This memo tracks a search: for BaTiO3 (R3m), what pressure brings the lattice parameter a to 5.4991 Å within 0.0080 Å? Each run uses vdW-DF-cx in SIESTA. Keep in mind that the calculations can only be done at 0, 4, 8 and 16 GPa.

We start at 0 GPa and get 5.6601 Å. So far the result is too high. We know that pressure usually shortens the lattice parameters, so that points to 4 GPa as the next setting. It gives 5.6091 Å.

A linear estimate from the last two points puts the target near 12.6 GPa, so we run the closest setting, 16 GPa, and get 5.5026 Å. Good enough: it is inside the tolerance band around 5.4991 Å, so no further runs are needed.

Here is the full list of runs described above, in order:

```
pressure (GPa)   a (Å)
0               5.6601
4               5.6091
16              5.5026
```